This section describes a search for the pressure that brings the density of Ca2TaBiO6 (P2_1/c) to 7.44 g/cm³, within a tolerance of 0.04 g/cm³. All runs used SevenNet-l3i5 in SevenNet 0.13.0. The setting can take only the values 0, 4, 8 and 16 GPa, and no other values were available for the calculations.

At 0 GPa, the first calculation yields 6.61 g/cm³. At this point the value is too low. It is known that pressure raises the density. Following this, we chose 8 GPa, which gives 7.09 g/cm³. Fitting a straight line to the last two points gives an estimate of about 13.8 GPa. The next run is at the nearest available setting, 16 GPa, and gives 7.47 g/cm³. This is within the tolerance of the target, and the search ends here.